Finding the right strain along [0001] under uniaxial stress for a chosen minimum optical phonon frequency in Mg2TiSiO6 (R3)

Calculations with rigid-ion Morse, run in LAMMPS, are used here to find the strain along [0001] under uniaxial stress that brings the minimum optical phonon frequency of Mg2TiSiO6 (R3) to 188.2 cm⁻¹ within 1.0 cm⁻¹. Runs are possible at 0, +1, +2 and +3 %, and at no other settings.

The search opens at 0 %, with a result of 200.5 cm⁻¹. With the first run at a limit of the range and its value too high, the remaining candidates all lie on one side. Trying +2 % next gives 188.3 cm⁻¹. This lands close enough to the target of 188.2 cm⁻¹, and the search stops there.